Finding the biaxial strain in the (100) plane that gives ScAlN2 (P4/mmm) the wanted mean nearest-neighbour distance

This search looks for the biaxial strain in the (100) plane that gives ScAlN2 (P4/mmm) a mean nearest-neighbour distance of 2.1440 Å, within 0.0020 Å. All runs use PBE in VASP. Runs can only be done at the following settings: -1.5, 0, +1.5 and +3 %.

The first result, at 0 %, is 2.1656 Å. So far the result is too high. The physics helps here: stretching a crystal usually moves its atoms apart. Following that, we go to -1.5 %, which gives 2.1431 Å. With that, the result is inside the tolerance and no further runs are needed.